**Exercise: matching a minimum direct gap within a set of crystals of space group P1**

The task is to find, among 8 crystals of space group P1, a crystal whose minimum direct gap is 0.77 eV within 0.10 eV. Each candidate is computed in turn with rev-vdW-DF2 in VASP 6.6.1.

From earlier calculations we already have the mean nearest-neighbour distance for every candidate:

\begin{tabular}{lr}
\hline
candidate & mean nearest-neighbour distance (Å) \\
\hline
AlIn2Se3 & 2.52 \\
H2SeO3 & 1.23 \\
P8Se11S & 2.30 \\
P8Se11O & 2.23 \\
P8TeSe11 & 2.34 \\
TeH2O3 & 1.26 \\
H2SO3 & 1.17 \\
Ge5Sn3Se8 & 2.62 \\
\hline
\end{tabular}

For crystals of space group P1, a larger mean nearest-neighbour distance mostly goes with a smaller minimum direct gap, as earlier results show. We use this to choose. The first candidate is H2SO3, whose minimum direct gap comes out as 5.36 eV. To bring the value down, Ge5Sn3Se8 is calculated (mean nearest-neighbour distance 2.62 Å, larger): 0.84 eV. Since this crystal meets the target, the search is complete after two runs.